Using SevenNet-0 in SevenNet, we calculate the mean nearest-neighbour distance of 16 crystals of space group R-3m one after the other until one of them comes within 0.04 Å of 3.04 Å.

The table below lists the mean atomic mass of each candidate, which is already known.

| candidate | mean atomic mass (u) |
|---|---|
| Ta2CS | 101.49 |
| Al4Co | 33.37 |
| Zr3TiO8 | 37.46 |
| SnPb4Se3S2 | 124.85 |
| Ba2TeO | 104.56 |
| CoNiO2 | 37.41 |
| NaCrTe2 | 82.55 |
| Zr4CN3 | 52.37 |
| PdRu | 103.75 |
| Hf2CO | 96.25 |
| HfTiC2 | 62.59 |
| CuAsTe2 | 98.42 |
| ScTiC2 | 29.21 |
| KInS2 | 54.51 |
| Hf4WC5 | 95.79 |
| Co5Cu3 | 60.66 |

Earlier results suggest a useful rule for crystals of space group R-3m: those with a higher mean atomic mass mostly have a larger mean nearest-neighbour distance. The search followed this rule.

The search begins with KInS2. Its mean nearest-neighbour distance is 2.82 Å. To bring the value up, we take NaCrTe2, which has a higher mean atomic mass (82.55 u). This gives 2.90 Å. The last result falls short, so we go to Hf4WC5, where the mean atomic mass is higher (95.79 u). The calculation gives 2.28 Å. Here the result for Hf4WC5 went against the trend in mean atomic mass, moving away from the target. We take this into account and continue. Since the value is too low, the next choice is SnPb4Se3S2, with a higher mean atomic mass of 124.85 u. Its result is 3.03 Å. That matches the target of 3.04 Å, and the search stops after four runs.